# Search over strain along [110] under uniaxial stress for a target mean nearest-neighbour distance in Ba2ZrPbO6 (P4/mmm)

Calculations with PET-OMat-S+D3(BJ) in UPET were run to find the strain along [110] under uniaxial stress that brought the mean nearest-neighbour distance of Ba2ZrPbO6 (P4/mmm) to 2.2884 Å within 0.0006 Å. Runs were possible only at -2, -1, 0, +1 and +2 %.

The first run, at 0 %, gave 2.2867 Å. Because stretching a crystal usually moves its atoms apart, and because the value so far was too low, the search continued with +2 %. This run gave 2.2925 Å. By linear estimate from the two latest runs, the target lay near +0.6 %. The next run used +1 % and gave 2.2898 Å. The search was closed with no setting inside the tolerance. Results for 0 % and +1 %, which were neighbours in the available set, lay on either side of 2.2884 Å. +1 % gave the closer value, 2.2898 Å. A straight-line fit between them reached the target at approximately +0.5 %.